The biaxial strain in the (010) plane at which WMo3S8 (Pmm2) attains a given effective hole mass

Calculations with PBE+D3(BJ) in GPAW serve to find the biaxial strain in the (010) plane at which the effective hole mass of WMo3S8 (Pmm2) equals 0.75 mₑ within 0.01 mₑ. Calculations are available only at -1, 0, +1 and +2 %.

A first calculation at 0 % gives 0.70 mₑ. The value falls short of the target, and the way to go is not yet known. A run at +2 % gives 0.62 mₑ. Drawn through the last two runs, a straight line meets the target at about -1.3 %. The next run is at -1 %, the nearest setting, and gives 0.75 mₑ. The result meets the target of 0.75 mₑ within the tolerance, so the search stops here.